We search 13 crystals of three elements for one with an effective hole mass of 2.2 mₑ, within 0.1 mₑ. Each candidate is calculated in turn with LAK in VASP 6.6.1.

From earlier calculations, the candidates have the following band gaps.

| candidate | structure | band gap (eV) |
|---|---|---|
| CsSrH3 | cubic perovskite | 3.3 |
| Zr3GeO8 | Pmmm | 2.0 |
| ScInO3 | R3c | 3.5 |
| Mg2P2O7 | C2/m | 6.4 |
| TiSiO4 | Cmmm | 1.6 |
| BaMg2Sb2 | P-3m1 | 1.3 |
| YGaN2 | P-4m2 | 1.1 |
| ScBiO3 | P3m1 | 2.1 |
| Sr2TiO4 | I4/mmm | 2.6 |
| Si4SnC5 | R3m | 1.5 |
| Al4Sb3As | P-43m | 1.2 |
| In2BN3 | P3m1 | 0.6 |
| CsPbBr3 | Pnma | 3.4 |

Earlier results for crystals of three elements show that those with a larger band gap mostly have a larger effective hole mass. This guides the choice of candidates.

First we calculate YGaN2 and obtain 1.5 mₑ.

That falls short. A crystal with a larger band gap is next, namely Sr2TiO4 at 2.6 eV, giving 1.5 mₑ.

Too low, so we pick a larger band gap. For ScInO3, with 3.5 eV, we get 2.0 mₑ.

Since the value is too low, we move to Mg2P2O7, which has a larger band gap (6.4 eV). The result is 2.2 mₑ.

The search ends here, since this crystal is the one sought.